For BAs (zinc blende), the biaxial strain in the (001) plane is adjusted until the minimum direct gap comes to 3.20 eV, within 0.01 eV. The minimum direct gap is calculated with PBE in Quantum ESPRESSO 7.5. Runs are available only at -2.4, -1.6, -0.8 and 0 %.

The search starts at 0 %. The result is 3.27 eV. The starting setting was the most extreme one available. Its value exceeded the target. Settings on the far side do not exist, so the search moved the other way. With -1.6 %, the value is 3.17 eV. The last two runs, joined by a straight line, point to about -1.12 %. The next run is at -0.8 %, the nearest setting. It gives 3.22 eV. The settings -1.6 % and -0.8 % are neighbours. The target of 3.20 eV lies between their results. Neither result is within the tolerance. The closer one is -0.8 %, with 3.22 eV. A straight line between the two results reaches the target at about -1.12 %.